We determine the pressure at which the lattice parameter a of AlNi (CsCl type) reaches 2.8497 Å within 0.0020 Å, using r2SCAN calculations in VASP. Calculations are available only at the following settings: 0, 2.5, 5 and 7.5 GPa.

The search starts at 7.5 GPa, giving 2.8249 Å.

It is known that pressure usually shortens the lattice parameters. As the value so far is too low, the search moves to 2.5 GPa, which gives 2.8487 Å. This lies within the tolerance, and the search ends.